Among 13 crystals that contain zinc, we look for one whose band gap is 0.93 eV, allowing 0.08 eV. Each candidate's band gap is calculated in turn using revPBE in Quantum ESPRESSO. The geometries were taken from an earlier relaxation with PBEsol, a method different from the one used here.

What we know beforehand is the mean atomic mass of every candidate, listed here:

| candidate | mean atomic mass (u) |
|---|---|
| ZnHgS2 (P3m1) | 82.5 |
| ZnO (rock salt) | 40.7 |
| Mg3ZnO4 (R-3m) | 25.3 |
| ZnO (P4_2/mnm) | 40.7 |
| Mg3ZnO4 (Pm-3m) | 25.3 |
| ZnS (zinc blende) | 48.7 |
| Mg2Zn2SeS3 (P3m1) | 44.3 |
| Mg2Zn3O5 (Imm2) | 32.5 |
| ZnS (wurtzite) | 48.7 |
| ZnHgSe2 (P3m1) | 106.0 |
| Zn2PI (R3m) | 72.2 |
| ZnSnAsP (I2_12_12_1) | 72.5 |
| ZnO (wurtzite) | 40.7 |

To decide which candidate to try, we rely on earlier results for crystals that contain zinc, in which those with a higher mean atomic mass mostly have a smaller band gap. ZnO (rock salt) is calculated first, and its band gap is 1.03 eV. That is too high, so the next candidate should have a higher mean atomic mass: Mg2Zn2SeS3, with 44.3 u, which gives 2.14 eV. The result for Mg2Zn2SeS3 does not follow the expected trend and lies further from the target. So the mean atomic mass is not all that counts, and the search goes on. Since the result is above the target, we turn to a crystal with a higher mean atomic mass, namely ZnSnAsP (72.5 u). It gives 0.46 eV. Drawing a straight line through the last two results, we expect the target near a mean atomic mass of 64.6 u. The closest remaining candidate is Zn2PI (72.2 u), which yields 1.01 eV. This is the crystal we were looking for, so the search ends here after four runs.